### The surface energy of films that contain aluminium and the search for a target value

Which of 11 films that contain aluminium has a surface energy of 1.60 J/m², within 0.02 J/m²? The surface energy is calculated with PET-MAD-S 1.6+D3(BJ) in UPET, one candidate at a time. The table lists the mean nearest-neighbour distance for each candidate, taken from earlier calculations.

| candidate | crystal structure | film | mean nearest-neighbour distance (Å) |
|---|---|---|---|
| Al2In2As3P(010) | Cm | 8.2 Å | 2.4384 |
| Al4GaSb5(11-20) | R3m | 6.6 Å | 2.6411 |
| AlInP2(11-20) | R3m | 8.1 Å | 2.3794 |
| Al3Ga2As5(11-20) | R3m | 8.1 Å | 2.4261 |
| AlIn4Sb5(100) | Imm2 | 6.9 Å | 2.7498 |
| Al2InBP4(11-20) | P3m1 | 5.6 Å | 2.2052 |
| Al2SiO5(001) | Cmcm | 9.1 Å | 1.7146 |
| Al2GaBSb2As2(010) | Cm | 4.0 Å | 2.2651 |
| Al3GaAsP3(11-20) | R3m | 7.8 Å | 2.3389 |
| AlGa3Bi2As2(010) | Cm | 8.6 Å | 2.5146 |
| AlGaInAs3(11-20) | P3m1 | 6.2 Å | 2.4666 |

Earlier results for films that contain aluminium link mean nearest-neighbour distance and surface energy: where the mean nearest-neighbour distance is larger, the surface energy is mostly lower. This rule guides the search. The first calculation, for AlGa3Bi2As2(010), gives 0.61 J/m². That is too low, so a crystal with a smaller mean nearest-neighbour distance comes next: Al2SiO5(001), with 1.7146 Å. It gives 1.59 J/m². This crystal is the one that was looked for, so the search ends here.